Finding the biaxial strain in its plane that gives WMoTe2S2 (single layer) its target film height

The question for WMoTe2S2 (single layer) is at which biaxial strain in its plane its film height reaches 3.67 Å, within 0.01 Å. We answer it with PET-OMAD-S calculations in UPET. The settings available for runs are 0, +1.2, +2.4 and +4.8 %, and only those.

At 0 %, the first result is 3.77 Å. Run one was already at the end of the range, and the value was too high. That leaves one direction to go, so the next run used +1.2 %. Result: 3.72 Å. A straight line through the last two runs reaches the target at about +2.4 %. The nearest available setting is +2.4 %, which gives 3.67 Å. Good enough: it is inside the tolerance band around 3.67 Å, so no further runs are needed.